The effective electron mass of crystals that contain hafnium: finding a suitable crystal

Among 17 crystals that contain hafnium, we seek one whose effective electron mass is 1.39 mₑ, to within 0.09 mₑ. Each candidate is calculated in turn with vdW-DF-cx, using SIESTA 5.4.2. The band gap of each candidate is known from earlier calculations and is listed in the following table.

```
candidate	band gap (eV)
HfTi3N4Cl4 (Cmm2)	0.801
Hf3TiO8 (I-42m)	3.368
HfZn4Si2GeN8 (P1)	2.582
HfPbN2 (P4/nmm)	0.645
HfPN3 (Amm2)	0.682
BaSrHfTiO6 (F-43m)	2.474
HfPtSi (half-Heusler)	1.315
BaSrHfTiO6 (Pmmm)	2.356
SrCaHf2O6 (P4/mmm)	3.650
Hf2SiSnO8 (Pmm2)	3.363
ZrHfPb2O6 (I4mm)	2.247
HfCl4 (P2/c)	3.841
HfSiC2 (P6_3mc)	1.007
BaSrHf2O6 (Cmmm)	3.551
Hf2TiSi3C6 (P31m)	1.085
HfSiO4 (Cmmm)	1.761
ZrHfO4 (Pc)	3.761
```

Earlier results for crystals that contain hafnium show that those with a larger band gap mostly have a larger effective electron mass as well. This guides the choice of the next candidate.

The search starts at SrCaHf2O6, whose calculated effective electron mass is 0.48 mₑ. As the result is too low, we proceed to HfCl4, whose band gap of 3.841 eV is larger. The calculation gives 2.45 mₑ. The value lies above the target, which points to a crystal with a smaller band gap. For ZrHfO4, with 3.761 eV, the result is 1.39 mₑ. The result matches the target of 1.39 mₑ within the tolerance, so this is the crystal we were looking for.